**Target net spin moment per atom among films with (001) faces that contain iron**

Here I try to find, out of 17 films with (001) faces that contain iron, one whose net spin moment per atom is 2.323 μB within 0.070 μB. Each candidate is calculated separately with PBEsol in VASP 6.6.1.

The density of states near the Fermi level of each candidate is known from earlier calculations and is listed below.

| candidate | crystal structure | film | DOS within 0.2 eV of the Fermi level (states/eV per atom) |
|---|---|---|---|
| FeTe2(001) | Pnnm | 7.7 Å | 0.457 |
| Ta2FeNiB4(001) | – | 8 Å, Fe at the surface | 0.481 |
| Fe(001) | bcc | 12.9 Å | 1.182 |
| FeNi2(001) | P2/m | 18.1 Å | 0.998 |
| Fe2Co3(001) | C2/m | 4.0 Å | 1.001 |
| Mn2Fe3(001) | C2/m | 8.8 Å | 1.163 |
| MnAl2FeSn2(001) | P-4m2 | 12.0 Å | 0.670 |
| Fe2Ni(001) | Cmcm | 6.8 Å | 1.055 |
| FeCo5(001) | P2/m | 18.1 Å | 1.047 |
| FeCo(001) | Imma | 11.9 Å | 0.795 |
| Fe2Ag3(001) | – | 10 Å, Fe at the surface | 1.142 |
| MgFeCoO3(001) | – | 13 Å, Co at the surface | 0.733 |
| LiFeO2(001) | I4_1/amd | 8.1 Å | 0.456 |
| Fe3Ni2(001) | – | 13 Å, Ni at the surface | 0.927 |
| Al4FeCo(001) | – | 13 Å, Fe at the surface | 0.747 |
| Fe2Si(001) | I4/mmm | 4.4 Å | 1.100 |
| MnGaFeAs(001) | P2_1 | 14.1 Å | 0.796 |

For films with (001) faces that contain iron, a higher density of states near the Fermi level has mostly gone with a larger net spin moment per atom in earlier results, and this guided my choice.

MnGaFeAs(001) comes first, and its net spin moment per atom is 0.941 μB. The last result falls short, so I turn to Fe(001), whose density of states near the Fermi level of 1.182 states/eV per atom is higher. This gives 2.355 μB. This crystal meets the target of 2.323 μB, which ends the search.